Calculations in VASP 6.6.1 with PBE+D3(BJ) are used here. They should find the pressure at which W2Te3Se (P3m1) reaches a volume per atom of 21.24 Å³, within 0.10 Å³. Only a limited set of settings is available. It consists of 0, 2, 4 and 6 GPa.

We start at 0 GPa. The result is 23.09 Å³. Our value is too high. Because pressure lowers the volume per atom, the search moves toward 4 GPa. That run gives 21.67 Å³. A straight line through the last two runs reaches the target near 5.2 GPa. The closest available setting is 6 GPa. It gives 21.17 Å³. That is close enough to 21.24 Å³. The search stops after three runs.